Goal: an electron affinity of 2.584 eV (tolerance 0.100 eV) among 9 films with (110) faces. Method: PBEsol in CP2K, one candidate per run. Before these calculations, I relaxed all structures with r2SCAN. Earlier calculations provide the band gap for all candidates. I list them here.

| candidate | crystal structure | film | band gap (eV) |
|---|---|---|---|
| Zn2CdO3(110) | I4/mmm | 6.7 Å | 0.245 |
| Li2SiO3(110) | Cmc2_1 | 9.3 Å | 4.290 |
| CdPb4Te5(110) | I4/m | 7.1 Å | 0.887 |
| TiSnS4(110) | Imma | 5.0 Å | 0.801 |
| Sr2HfSiO6(110) | Fm-3m | 8.2 Å | 1.276 |
| CsKF2(110) | P4/mmm | 11.4 Å | 4.618 |
| TiNiGe(110) | half-Heusler | 11.9 Å | 0.162 |
| CuSi2N3(110) | Cmc2_1 | 14.2 Å | 2.002 |
| TaCrO4(110) | I4_1md | 4.6 Å | 0.872 |

Among films with (110) faces, earlier results indicate that a larger band gap usually comes with a smaller electron affinity. This tells me which candidate to try. Starting candidate: Sr2HfSiO6(110), result 4.037 eV. Since the value exceeds the target, I took CuSi2N3(110), whose band gap is larger at 2.002 eV. The result was 2.578 eV. This crystal is the one I was looking for.